Calculations with PBEsol in GPAW are carried out on 17 crystals of space group I4/mmm that contain nitrogen, one at a time, to find one with a density of states near the Fermi level of 0.54 states/eV per atom, within 0.02 states/eV per atom. Earlier calculations provide the mean nearest-neighbour distance for every candidate, as summarised in the following table.

| candidate | mean nearest-neighbour distance (Å) |
|---|---|
| Ti4CN2 | 2.07 |
| ZrHf3N4 | 2.25 |
| TiV2N3 | 2.02 |
| Zr2TiN3 | 2.17 |
| Zr3HfN4 | 2.26 |
| TiW2N3 | 2.09 |
| Zr2HfN3 | 2.25 |
| HfTi2N3 | 2.09 |
| Zr3RuN4 | 2.20 |
| ZrNb3N4 | 2.20 |
| Hf4N3 | 2.21 |
| RbN2 | 1.72 |
| ZrTi3N4 | 2.13 |
| Zr2VN3 | 2.15 |
| Ru4N3 | 2.04 |
| HfV2N3 | 2.02 |
| Hf4CN2 | 2.23 |

For crystals of space group I4/mmm that contain nitrogen, previous results indicate that the density of states near the Fermi level is mostly lower where the mean nearest-neighbour distance is larger. The next candidate is chosen on this basis.

For Zr2HfN3, the first crystal considered, the calculation gives 0.31 states/eV per atom. This is too low, so a crystal with a smaller mean nearest-neighbour distance is chosen next: TiW2N3, with a mean nearest-neighbour distance of 2.09 Å. It gives 0.53 states/eV per atom. This is the crystal that was sought, and the search concludes here.